# Biaxial strain in the (100) plane required for a given density of SiGe3 (C2/m)

Problem: find the biaxial strain in the (100) plane at which the density of SiGe3 (C2/m) reaches 4.77 g/cm³ within 0.01 g/cm³. The density is calculated with Tersoff in LAMMPS. The set of permitted settings is restricted to -1.6, -0.8, 0, +0.8 and +1.6 %.

The first run, at -0.8 %, gives 4.71 g/cm³.

The current result is too low, and stretching a crystal usually lowers its density. The search therefore moves to -1.6 %. Result: 4.77 g/cm³. The deviation from 4.77 g/cm³ is within the tolerance. The search is complete after two runs.